**Tuning the Young's modulus of MoP (WC type) through the pressure**

For MoP (WC type), we search for the pressure that gives a Young's modulus of 317.2 GPa, within 2.0 GPa, using PET-OMAD-S as implemented in UPET 0.3.1. We compute this quantity only at 0, 2, 4, 6 and 8 GPa.

Starting at 2 GPa, we obtain a value of 296.6 GPa. The value falls short of the target. Since one run does not reveal the direction, we calculate a second point at 6 GPa and obtain 316.8 GPa. This run satisfies the tolerance and completes the search.